Wanted is the pressure at which the density of HgTe (rock salt) comes to 9.268 g/cm³, give or take 0.040 g/cm³. The answer comes from calculations with MACE-MPA-0 in MACE. The available settings are limited to 0, 1, 2, 3 and 4 GPa.

The first run is at 1 GPa and gives 9.447 g/cm³.

So far the value is too high. It is known that pressure raises the density. This points to 0 GPa as the next setting. The result is 9.248 g/cm³.

The result is close enough to the target. No further runs are needed.

The runs, interpolated, place exactly 9.268 g/cm³ near 0.10 GPa.